This entry searches 11 films that contain calcium for a band gap of 1.51 eV, within 0.20 eV. Each candidate is calculated in turn with r2SCAN in the unnamed code. Earlier calculations give the mean nearest-neighbour distance of each candidate. They are listed below.

| candidate | crystal structure | film | mean nearest-neighbour distance (Å) |
|---|---|---|---|
| Ca6Zn4S5F10(11-20) | – | 10 Å, Zn at the surface | 2.160 |
| KCaCO3F(11-20) | P-6m2 | 5.2 Å | 1.772 |
| CaVO3(100) | Pnma | 10.6 Å | 1.928 |
| CaCu2S2(11-20) | P-3m1 | 7.7 Å | 2.369 |
| Ca2CuO3(100) | Immm | 6.5 Å | 1.994 |
| CaGaPt(010) | Pnma | 4.4 Å | 2.572 |
| Ca2PN3(001) | Cmce | 5.6 Å | 1.857 |
| CaLi2SiO4(100) | I-42m | 5.0 Å | 1.770 |
| CaLi2(10-10) | P6_3/mmc | 15.9 Å | 3.238 |
| Ca2SnO4(100) | Pbam | 11.5 Å | 2.128 |
| CaCu2O3(100) | Pmmn | 4.1 Å | 1.902 |

The choice is guided by earlier results for films that contain calcium. In these, a larger mean nearest-neighbour distance mostly comes with a smaller band gap.

1. Starting with Ca2SnO4(100) gives 2.23 eV.
2. This is too high. A crystal with a larger mean nearest-neighbour distance is next: CaCu2S2(11-20), with 2.369 Å. It gives 1.57 eV.

That is close enough to 1.51 eV. This crystal is the one looked for.